We seek the biaxial strain in the (001) plane at which the density of BaAl2In2 (Imm2) reaches 5.300 g/cm³ within 0.010 g/cm³, using calculations with PBEsol in VASP. Runs exist for 0, +1.2, +2.4 and +3.6 % and for no other setting.

Starting at 0 %, the result is 5.375 g/cm³. The value so far is too high. Since stretching a crystal usually lowers its density, the next setting is +2.4 %, which gives 5.235 g/cm³.

From a straight line through the last two results, the target lies at about +1.3 %. We run at +1.2 %, the nearest setting available, and obtain 5.294 g/cm³. This lies within tolerance, so the search stops after three runs.